Which of 8 films that contain iodine has a work function of 4.41 eV, within 0.08 eV? To find out, I calculated the work function with PBE in VASP 6.6.1 for one candidate after another. For reference, this table shows the mean nearest-neighbour distance of each candidate from earlier calculations.

| candidate | crystal structure | film | mean nearest-neighbour distance (Å) |
|---|---|---|---|
| Ni4As2ICl(11-20) | – | 8 Å, Cl at the surface | 2.3389 |
| Hg2As3I(001) | C2/c | 16.6 Å | 2.6152 |
| AgBiAsI(11-20) | P3m1 | 6.4 Å | 2.7492 |
| LiNiIO6(11-20) | P312 | 7.5 Å | 1.8661 |
| Zn2As3I(001) | C2/c | 15.4 Å | 2.5189 |
| Ni4As2IBr(11-20) | – | 8 Å, Br at the surface | 2.3706 |
| SrLaI4(001) | – | 9 Å, I at the surface | 3.2668 |
| Sr3La3S2I10(001) | – | 9 Å, S at the surface | 3.1059 |

Among films that contain iodine, the earlier calculations mostly pair a larger mean nearest-neighbour distance with a smaller work function. I applied this rule only to films that contain iodine when choosing the next candidate.

I calculated Ni4As2ICl(11-20) first. The result was 5.23 eV. The value lies above the target, so I went on to Hg2As3I(001), whose mean nearest-neighbour distance is larger (2.6152 Å). It gave 4.38 eV. That matches the target of 4.41 eV within the tolerance, which makes this crystal the one sought. The search took two runs.